Finding a crystal with a target ionisation energy among sheets that contain bismuth

Which of 11 sheets that contain bismuth has an ionisation energy of 6.31 eV, within 0.05 eV? To answer this, we run r2SCAN+D3(BJ) calculations in VASP, one candidate at a time. The calculations use crystal structures that we relax beforehand with PBE+D3(BJ).

The following table shows the band gap of the candidates, which earlier calculations provide.

```
candidate                         form  band gap (eV)
InBiSe3                   single layer           0.86
Bi2TeSe2                  single layer           1.53
Bi4Se3S3                      2 layers           0.84
BiSbBr6                       2 layers           2.73
Bi2S3      parallel, S over a deeper S           1.01
Bi2Te2Se                      3 layers           0.54
Bi2Se3                        3 layers           0.61
Bi2Te3                        2 layers           0.77
Bi2S2O                    single layer           1.17
BiSbI6                        3 layers           2.44
LaBiS2O                       2 layers           0.85
```

Earlier results for sheets that contain bismuth show that those with a larger band gap mostly have a higher ionisation energy. I use this to guide the choice.

Our first calculation treats BiSbBr6 and gives an ionisation energy of 6.91 eV.

This is above the target, so we pick a crystal with a smaller band gap next: BiSbI6, with a band gap of 2.44 eV. It gives 6.33 eV.

This matches 6.31 eV within the tolerance, so the search ends here after two runs.